**Choosing among crystals of space group Imma that contain oxygen to match a set band gap**

The aim is to find a crystal among 12 crystals of space group Imma that contain oxygen whose band gap is 0.971 eV, accurate to 0.100 eV. Candidates are run one at a time with PBE in CP2K.

We already have the formation energies of all the candidates from earlier work:

| candidate | formation energy (eV/atom) |
|---|---|
| BaZrSi2O7 | -2.6017 |
| Mg2NbO4 | -2.5587 |
| SrHfO3 | -3.4358 |
| GaInCdO4 | -1.4971 |
| RbTeSeO6 | -0.7194 |
| BaZrGe2O7 | -2.1601 |
| GaInCuO4 | -1.2695 |
| VO2 | -2.3664 |
| BaZrPb2O7 | -1.7951 |
| BaZrSn2O7 | -2.1579 |
| CsTeSeO6 | -0.7193 |
| LaAlO3 | -3.2437 |

In earlier work on crystals of space group Imma that contain oxygen, the band gap has generally been smaller where the formation energy is higher, so we pick candidates with that in mind.

Starting with LaAlO3, the result is 3.703 eV.

This is above the target, so we move to a crystal with a higher formation energy, namely GaInCdO4 (-1.4971 eV/atom), which gives 1.004 eV.

This is the crystal in question, found after two runs.